This section determines the biaxial strain in the (110) plane required for AlPt3 (Cu3Au type) to reach a density of 17.09 g/cm³ within 0.03 g/cm³. All runs were performed in VASP at the r2SCAN level. The runs are restricted to the settings -1.6, -0.8, 0, +0.8 and +1.6 %.

An initial calculation at 0 % resulted in 17.26 g/cm³. It is known that stretching a crystal usually lowers its density. Because the current value is too high, +0.8 % was chosen next, and it yielded 17.10 g/cm³. The required value of 17.09 g/cm³ is reproduced within the tolerance. No further settings were tried.